**A screen of crystals that contain indium for a target band gap**

The target is a band gap of 1.14 eV, within 0.06 eV. The candidates are 12 crystals that contain indium. One candidate at a time is calculated with PBE in VASP. Before these calculations, all structures were relaxed with PBEsol.

The following table lists each candidate with its mean atomic mass.

| candidate | structure | mean atomic mass (u) |
|---|---|---|
| GaInSeS | Pm | 74 |
| In2S3 | R-3c | 65 |
| AlInS3 | R-3 | 48 |
| In2O3 | Ia-3 | 56 |
| Ga2In2Sb3As | Cm | 101 |
| AlIn2As2P | Imm2 | 73 |
| GaIn4Sb2As3 | Cm | 100 |
| In4Au | Ccce | 131 |
| InGeSbTe4 | I-4m2 | 117 |
| ScInSiGeO7 | P1 | 34 |
| Sc3InN4 | C2/c | 38 |
| In8SbAs4PN2 | P1 | 87 |

Earlier results for crystals that contain indium show a trend. Those with a higher mean atomic mass mostly have a smaller band gap. This guides the choice of candidate.

1. The calculation for GaInSeS comes first. Its band gap is 0.83 eV.
2. This is below the target. The next candidate should have a lower mean atomic mass. The choice is In2O3 (56 u), which gives 1.17 eV.

This crystal is the one that was looked for.